Adjusting the share of Te replaced by P to reach a set lattice parameter c in AuTe2I (Pmma)

Using PBEsol in VASP, we determined the share of Te replaced by P required for the lattice parameter c of AuTe2I (Pmma) to equal 4.38 Å within 0.02 Å. Runs are available at 0, 25, 50 and 75 % and at no other settings.

The first run was performed at 0 % and gave 4.74 Å.

An extreme setting was used for the first run, and its value exceeded the target. The remaining candidates therefore all lay to one side of it. Moving to 50 % gave 4.39 Å. The result is within the tolerance, and no further runs were needed. In total the search took two runs.